UPET calculations with PET-MAD-S 1.6 guide the search. The target is a lattice parameter b of 3.537 Å for TiTaSi4 (Amm2), within 0.001 Å. We vary the share of Si replaced by Ge. We restrict the search to the settings we can compute, which are 0, 5, 8.33 and 12.5 %.

The first run, at 12.5 %, gives 3.548 Å.

The first run used a setting at one end of the range and gave a value that is too high. Only settings on one side remain. The next run therefore uses 5 %, which gives 3.537 Å.

The result is within the tolerance, so no further run is needed.